The task is to find which of 16 crystals of space group P4/mmm has a volume per atom of 31.230 Å³, within 0.700 Å³. We calculate the volume per atom one candidate at a time with MACE-MPA-0 in MACE. Each candidate's mean atomic mass is already known and appears below.

```json
[
  {"candidate": "ZrTi2Pb3O9", "mean atomic mass (u)": 64},
  {"candidate": "MnCdTe2", "mean atomic mass (u)": 106},
  {"candidate": "Y2BiSb", "mean atomic mass (u)": 127},
  {"candidate": "Pr2MgSnO6", "mean atomic mass (u)": 52},
  {"candidate": "ZrZn4Bi2P2", "mean atomic mass (u)": 93},
  {"candidate": "Ca2SeO", "mean atomic mass (u)": 44},
  {"candidate": "KLaV2O6", "mean atomic mass (u)": 38},
  {"candidate": "Mg2ZrHfO6", "mean atomic mass (u)": 41},
  {"candidate": "Ni3RuSi8", "mean atomic mass (u)": 42},
  {"candidate": "Cd7Sn", "mean atomic mass (u)": 113},
  {"candidate": "TiIn", "mean atomic mass (u)": 81},
  {"candidate": "V3Zn8Pt", "mean atomic mass (u)": 73},
  {"candidate": "Cs2SnPbCl6", "mean atomic mass (u)": 80},
  {"candidate": "Ca2Hf3PbO9", "mean atomic mass (u)": 64},
  {"candidate": "Ca3Ti2SnO9", "mean atomic mass (u)": 32},
  {"candidate": "HfFe2W", "mean atomic mass (u)": 119}
]
```

Among crystals of space group P4/mmm, those with a higher mean atomic mass mostly have a larger volume per atom, according to earlier results. We use this to choose the next candidate.

Starting with ZrZn4Bi2P2, we obtain 23.314 Å³. Below target. Next comes Y2BiSb, with a higher mean atomic mass (127 u), and the result is 31.015 Å³. That value meets the target, which identifies this crystal and ends the search.